Sought is a crystal among 12 crystals of space group I4/mmm whose density of states near the Fermi level lies within 0.02 states/eV per atom of 0.20 states/eV per atom. Calculations use PBE+D3(BJ) in CP2K, one candidate after another.

For each candidate, earlier calculations provide the mean nearest-neighbour distance:

| candidate | mean nearest-neighbour distance (Å) |
|---|---|
| LaC2 | 1.736 |
| Sn | 3.301 |
| Ca2CuCl2O2 | 2.332 |
| Li3Ag | 2.758 |
| CuSn2 | 2.879 |
| Bi2TeO2 | 2.577 |
| In2Cu | 2.843 |
| InPb2 | 3.394 |
| InHg2 | 3.199 |
| SrAl4 | 2.773 |
| Sr2CuBr2O2 | 2.490 |
| NaZn2Ge2 | 2.653 |

To choose the next candidate, use the trend seen earlier for crystals of space group I4/mmm: those with a larger mean nearest-neighbour distance mostly have a higher density of states near the Fermi level.

Candidate one, In2Cu, has a density of states near the Fermi level of 0.37 states/eV per atom. To bring the value down, Ca2CuCl2O2 is taken next, since its mean nearest-neighbour distance is smaller (2.332 Å). The result is 0.13 states/eV per atom. Next comes Sr2CuBr2O2, whose mean nearest-neighbour distance of 2.490 Å is nearest to 2.481 Å, where a straight line through the last two results reaches the target. It gives 0.13 states/eV per atom. Too low. Next is NaZn2Ge2, chosen for its larger mean nearest-neighbour distance of 2.653 Å, and it gives 0.19 states/eV per atom. Here the crystal meets the target of 0.20 states/eV per atom, and no further candidates need checking.